### Target surface energy: a search among films that contain scandium

This workflow searches 15 films that contain scandium for a surface energy of 1.47 J/m², accepting results within 0.05 J/m². Each candidate is calculated in turn with PET-MAD-S 1.6 in UPET. For reference, the table below lists the mean nearest-neighbour distance of every candidate, taken from earlier calculations.

| candidate | crystal structure | film | mean nearest-neighbour distance (Å) |
|---|---|---|---|
| YScN2(010) | C2/m | 9.9 Å | 2.152 |
| Y2Sc2InN5(010) | Immm | 4.7 Å | 2.220 |
| ScAg(110) | CsCl type | 7.2 Å | 2.879 |
| ScSi(001) | Cmcm | 12.7 Å | 2.577 |
| ScBSe3(100) | I-4m2 | 7.2 Å | 2.216 |
| ScTi2N3(010) | Immm | 8.6 Å | 2.081 |
| Sc3Pb(100) | I4/mmm | 4.3 Å | 3.016 |
| NaY2ScS4(010) | C2/m | 5.8 Å | 2.643 |
| ScAuSi(11-20) | P-6m2 | 4.2 Å | 2.635 |
| ScAlInN3(11-20) | P3m1 | 6.2 Å | 2.001 |
| ScAlN2(001) | I4_1/amd | 6.3 Å | 2.045 |
| Sc5InN6(100) | C2/m | 14.3 Å | 2.170 |
| ScInAu2(110) | Heusler | 7.1 Å | 2.887 |
| Sc2InN3(11-20) | P3m1 | 6.9 Å | 2.052 |
| Sc2Al(10-10) | P6_3/mmc | 12.7 Å | 2.877 |

For films that contain scandium, earlier calculations indicate that a lower surface energy mostly accompanies a larger mean nearest-neighbour distance. The candidates are ranked accordingly.

The search starts with YScN2(010). Its surface energy comes out at 2.31 J/m².

Too high. The next choice is NaY2ScS4(010), whose mean nearest-neighbour distance of 2.643 Å is larger, and it yields 1.09 J/m².

Drawing a straight line through the two most recent results points to a mean nearest-neighbour distance near 2.490 Å. We therefore try ScSi(001) (2.577 Å) and obtain 1.48 J/m².

That matches the target within the tolerance, and the search stops.